The question here is at which biaxial strain in its plane the minimum direct gap of WSe2 (single layer) reaches 1.683 eV, within 0.020 eV. Calculations with PBE in Quantum ESPRESSO 7.5 are used to answer it. The available settings are limited to -1, 0, +1 and +2 %, and no runs are possible between or beyond them.

The search begins at +1 %. The result is 1.438 eV.

The value is below the target. With only one run it is not yet clear which direction raises it, so the next run is at -1 %, which gives 1.689 eV. That is within the accepted range of the target, so the search finishes here.